The ionisation energy of Si (P6_3/mmc) as a function of thickness of a hydrogen-capped film with (10-10) faces

We searched for the thickness of a hydrogen-capped film with (10-10) faces that brings the ionisation energy of Si (P6_3/mmc) to 4.409 eV within 0.010 eV, calculating each setting with PBEsol in GPAW 26.7.0. The available runs are restricted to 6.6, 10, 13.3 and 16.6 Å, and intermediate settings were not computed.

We started at 13.3 Å, which gives 4.455 eV. This is too high, and since one run does not show which way to go, we made a second run at 16.6 Å, which gives 4.415 eV. The result falls within the tolerance, so no further runs are needed. In total the search took two runs.